Sought: the pressure at which Al2NiRh (P4/mmm) has a Fermi velocity of 4.804 ×10⁵ m/s, within 0.005 ×10⁵ m/s. Calculated with PBEsol in GPAW. The settings open to calculation are 0, 1.5, 3, 4.5 and 6 GPa, and no others.

Starting at 0 GPa gives 4.721 ×10⁵ m/s. The result of the first run, made at an end of the range, is too low. Only settings on one side are left, and 3 GPa comes next, giving 4.777 ×10⁵ m/s. Taking the last two runs as a straight line, the target falls at about 4.4 GPa. The closest setting available, 4.5 GPa, yields 4.804 ×10⁵ m/s. This is within the tolerance. The search is complete after three runs.

All runs described above are listed below in the order in which they were made.

| pressure (GPa) | mean Fermi velocity (×10⁵ m/s) |
|---|---|
| 0 | 4.721 |
| 3 | 4.777 |
| 4.5 | 4.804 |